A wanted minimum optical phonon frequency among crystals of space group P-3m1

For 13 crystals of space group P-3m1, a minimum optical phonon frequency of 91 cm⁻¹ is sought, within 4 cm⁻¹. One candidate at a time is calculated, using PET-MAD-S 1.6 in UPET 0.3.1. The bulk modulus of each candidate is known from earlier calculations. The values are listed below.

```
candidate   bulk modulus (GPa)
Mg3Pd2                   69.50
Ti3Al2W3C4              186.81
BaCa2F6                  73.64
As3Se2S                  72.22
Cd6Te5Se                 51.49
Sc2VN3                  244.08
Ag2AuSb                  84.75
ZrMoCN                  252.57
Hf2TaC3                 233.77
Zr2HfN3                 211.65
Rb2LiRhBr6               13.19
K2AgBr3                  22.20
HfTaAlC                 151.17
```

Earlier results are available for crystals of space group P-3m1. They show that those with a higher bulk modulus mostly have a higher minimum optical phonon frequency, and the candidates are chosen accordingly.

1. The first candidate is K2AgBr3. Its minimum optical phonon frequency comes out as 42 cm⁻¹.
2. Too low a value is found. Next comes Ag2AuSb, whose bulk modulus is higher, at 84.75 GPa. The result is 17 cm⁻¹.
3. Against the rule of thumb, Ag2AuSb led away from the target. Clearly, the bulk modulus does not decide everything. Further candidates are tried. Since the result is below the target, a crystal with a higher bulk modulus is chosen next. This is Hf2TaC3, whose bulk modulus is 233.77 GPa, and it gives 94 cm⁻¹.

This crystal is accordingly the one looked for, and no further crystals are examined.